For NbW2MoSe8 (Imm2), the pressure is sought at which the lattice parameter a equals 3.300 Å to within 0.002 Å. Each run uses PBE+D3(BJ) in VASP 6.6.1. The available settings are limited to 0, 1.5, 3 and 4.5 GPa.

A first calculation at 0 GPa gives 3.317 Å. It is known that pressure usually shortens the lattice parameters. With the value so far too high, the search moves to 1.5 GPa, which yields 3.299 Å.

With this result inside the tolerance, the search is complete after two runs. An exact value of 3.300 Å corresponds, by interpolation between the runs, to about 1.42 GPa.